Target minimum direct gap for GaInO3 (P6_3/mmc): search over biaxial strain in the (11-20) plane

Goal: a minimum direct gap of 2.111 eV for GaInO3 (P6_3/mmc), within 0.010 eV, by varying the biaxial strain in the (11-20) plane. All runs use WC in SIESTA 5.4.2. Crystal structures come from a prior relaxation with LDA. Only the settings -4.5, -3, -1.5 and 0 % are available for runs.

At 0 %, the first calculation gives 1.897 eV.

Result of the first run, at the edge of the range: too low. The search therefore moves to the only side left and runs −1.5 %, obtaining 2.016 eV.

A straight line through the last two runs reaches the target at about −2.7 %. The nearest available setting, −3 %, gives 2.111 eV.

The tolerance is met, which completes the search after three runs.